The aim was to find which of 8 crystals that contain yttrium had an effective electron mass of 0.63 mₑ, within 0.03 mₑ. The effective electron mass was calculated for one candidate at a time with AM05 in SIESTA 5.4.2. Structure relaxation had been done earlier with PBE.

Earlier calculations had already given the minimum direct gap for every candidate. These values are shown in the table.

| candidate | minimum direct gap (eV) |
|---|---|
| YInN2 (P4/nmm) | 0.685 |
| Y2Sc3AlN6 (P3m1) | 1.696 |
| Y3Al2BN6 (P3m1) | 1.949 |
| LaYAl2O6 (I-42m) | 3.606 |
| KYTi2O6 (P4/mmm) | 2.002 |
| YSc2InN4 (Pmm2) | 0.890 |
| LaYAl2O6 (R32) | 4.554 |
| La2LuYO6 (P3m1) | 4.193 |

Earlier data on crystals that contain yttrium linked a larger minimum direct gap with a larger effective electron mass in most cases. This relation, limited to crystals that contain yttrium, directed the search.

The first candidate was KYTi2O6, with a calculated effective electron mass of 0.56 mₑ.

The result lay below the target. The next candidate, La2LuYO6, had a larger minimum direct gap (4.193 eV) and gave 1.05 mₑ.

Since the value exceeded the target, LaYAl2O6 (I-42m) was chosen for its smaller minimum direct gap of 3.606 eV. Its result was 0.63 mₑ.

This was the crystal sought, and the search for 0.63 mₑ ended after three runs.